**Controlling the Fermi velocity of MgNiH2 (P4/mmm) with the biaxial strain in the (001) plane**

Runs with PBE in CP2K 2026.2 were used to locate the biaxial strain in the (001) plane at which the Fermi velocity of MgNiH2 (P4/mmm) equals 7.61 ×10⁵ m/s to within 0.01 ×10⁵ m/s. Runs are restricted to the following settings: 0, +1, +2 and +3 %.

The first run, at 0 %, gives 7.66 ×10⁵ m/s. The first result, taken at the outermost setting, exceeded the target. The search can only move one way from there, so +2 % followed, giving 7.59 ×10⁵ m/s. Linearly, the last two runs point to about +1.4 %. The nearest setting is +1 %, and the calculation there gives 7.61 ×10⁵ m/s. That is within the tolerance, so the search stops here.